PBE calculations with the unnamed code locate the strain along [1-100] under uniaxial stress giving Al3AsP2 (P3m1) a mean nearest-neighbour distance of 2.4075 Å (tolerance 0.0004 Å). The accessible settings are restricted to -1.5, -0.75, 0, +0.75 and +1.5 %.

Starting at 0 % gives 2.4064 Å.

With the value too low, the next step follows from physics: stretching a crystal usually moves its atoms apart. Hence +0.75 %, giving 2.4075 Å. This is within tolerance of the target, and no further runs are needed.